# Search among crystals of space group R-3m for a wanted mean nearest-neighbour distance

Aim: among 9 crystals of space group R-3m, find one with a mean nearest-neighbour distance of 2.7308 Å, within 0.0200 Å. Candidates are calculated one by one with PBE+D3(BJ) in CP2K.

Each candidate's mean atomic mass is already available:

```
candidate,mean atomic mass (u)
CsAuF2,91.97
MgS2,29.48
Sb2Te3,125.26
P5Br2,44.95
KTlO2,68.87
Hg2PBr,128.01
Sr2SeO,67.55
CsBiO2,93.47
Bi2Se3,130.97
```

For crystals of space group R-3m, mean atomic mass and mean nearest-neighbour distance have mostly risen together in earlier results: a higher mean atomic mass, a larger mean nearest-neighbour distance. Candidates are picked accordingly.

1. Starting with Sb2Te3, the mean nearest-neighbour distance comes out as 3.0524 Å.
2. A lower mean atomic mass should lower the result. Candidate KTlO2 (68.87 u) gives 2.4522 Å.
3. A linear estimate through the last two points gives a mean atomic mass of about 95.05 u. Candidate CsBiO2 (93.47 u) is nearest and gives 2.6263 Å.

No crystal found. The results and the search rule place the mean atomic mass of the wanted crystal between 93.47 u and 125.26 u. None of the remaining untried candidates lies in that interval. Nearest value: 2.6263 Å, for CsBiO2.